# Search of crystals of three elements for a wanted effective hole mass

Among 16 crystals of three elements, one with an effective hole mass of 0.362 mₑ, within 0.090 mₑ, was to be found. Candidates were calculated one at a time with PBE in VASP 6.6.1.

Earlier calculations have already provided the band gap of every candidate. These values are listed here:

```json
[
  {"candidate": "TaCuN2", "structure": "R-3m", "band gap (eV)": 0.50},
  {"candidate": "Al3GaO6", "structure": "Pm", "band gap (eV)": 3.15},
  {"candidate": "SrCN2", "structure": "R-3m", "band gap (eV)": 3.20},
  {"candidate": "MgZnSe2", "structure": "Cmmm", "band gap (eV)": 1.76},
  {"candidate": "KTlBr2", "structure": "P-3m1", "band gap (eV)": 3.24},
  {"candidate": "LiZnN", "structure": "P-43m", "band gap (eV)": 0.76},
  {"candidate": "HfSiO4", "structure": "P-42_1m", "band gap (eV)": 3.15},
  {"candidate": "Si14GeSn", "structure": "P-4m2", "band gap (eV)": 0.33},
  {"candidate": "GaAl3As4", "structure": "Pm", "band gap (eV)": 1.05},
  {"candidate": "Y2Te2O", "structure": "P-6m2", "band gap (eV)": 0.56},
  {"candidate": "Si3SnO8", "structure": "Cmmm", "band gap (eV)": 3.06},
  {"candidate": "Mg3B2Se6", "structure": "Pnnm", "band gap (eV)": 1.31},
  {"candidate": "ZrTi3O8", "structure": "P2/m", "band gap (eV)": 1.93},
  {"candidate": "CaRh2O4", "structure": "spinel", "band gap (eV)": 1.20},
  {"candidate": "Ca2PbF6", "structure": "P-3m1", "band gap (eV)": 4.83},
  {"candidate": "SnPbCl4", "structure": "R-3m", "band gap (eV)": 3.00}
]
```

The candidates were chosen with the help of earlier results for crystals of three elements, in which a larger band gap mostly goes together with a larger effective hole mass.

The search was started with Mg3B2Se6, which gave 0.975 mₑ. To bring the result down, Y2Te2O was taken next, as its band gap of 0.56 eV is smaller. It gave 0.565 mₑ. Too high a result was obtained, and the next candidate, Si14GeSn, was picked for its smaller band gap of 0.33 eV. Its result is 0.209 mₑ. Too low, so the search moved to a larger band gap, choosing TaCuN2 at 0.50 eV. It gave 0.331 mₑ. This crystal is therefore the one that was looked for, and the search was ended there.